Locating a crystal of required minimum direct gap among films that contain tin

Which of 11 films that contain tin has a minimum direct gap of 1.2 eV, within 0.1 eV? The minimum direct gap is calculated with r2SCAN in the unnamed plane-wave code, one candidate at a time. The mean nearest-neighbour distance of each candidate is known from earlier calculations and is listed below.

\begin{tabular}{lrrr}
\hline
candidate & crystal structure & film & mean nearest-neighbour distance (Å) \\
\hline
SnPb3O6(11-20) & R-3 & 5.9 Å & 2.08 \\
GeSn2C(100) & Pmn2\_1 & 3.9 Å & 2.22 \\
BeCdSn2P4(100) & I-4 & 14.2 Å & 2.32 \\
GeSn4Te5(100) & I4 & 9.8 Å & 2.88 \\
SnPbO3(110) & Cmcm & 9.3 Å & 2.09 \\
Sn2Te5(010) & C2/m & 8.6 Å & 2.82 \\
Ag2SnTe2Se(010) & Cmc2\_1 & 20.1 Å & 2.68 \\
ZnSnAsP(010) & Cc & 4.1 Å & 2.39 \\
ZnSnSbAs(11-20) & R3m & 8.5 Å & 2.55 \\
GeSnO4(001) & P2\_1/c & 5.1 Å & 1.85 \\
Ba2Sn3O8(110) & C2/m & 17.1 Å & 2.13 \\
\hline
\end{tabular}

For films that contain tin, earlier results suggest that a larger mean nearest-neighbour distance usually comes with a smaller minimum direct gap, so the choice follows that trend.

The search begins with GeSnO4(001), and the result is 1.6 eV.

The value is too high. Moving to a larger mean nearest-neighbour distance, we calculate SnPb3O6(11-20), whose mean nearest-neighbour distance is 2.08 Å, and obtain 1.6 eV.

Since the value exceeds the target, we turn to a crystal with a larger mean nearest-neighbour distance, GeSn2C(100) (2.22 Å). Its result is 1.1 eV.

This matches the target of 1.2 eV within the tolerance. The crystal sought has been found.